For VFeNiSi (I-4m2), the question was at which pressure its mean nearest-neighbour distance would equal 2.4532 Å, to within 0.0030 Å. Runs with PET-OMat-S in UPET were made to answer it. Runs were possible at 0, 4, 8, 12 and 16 GPa and at no intermediate or further settings.

A first run was made at 0 GPa and gave 2.4592 Å. Because pressure usually brings the atoms closer together, and the value obtained so far was too high, the appropriate next setting was 8 GPa. It gave 2.4301 Å.

With the target between the results at 0 GPa and 8 GPa, the next run was placed at 4 GPa and gave 2.4439 Å. Although the target of 2.4532 Å fell between the results for the neighbouring settings 0 GPa and 4 GPa, both missed it by more than the tolerance. The best of them was 0 GPa, which gave 2.4592 Å. A linear estimate put the target at about 1.6 GPa.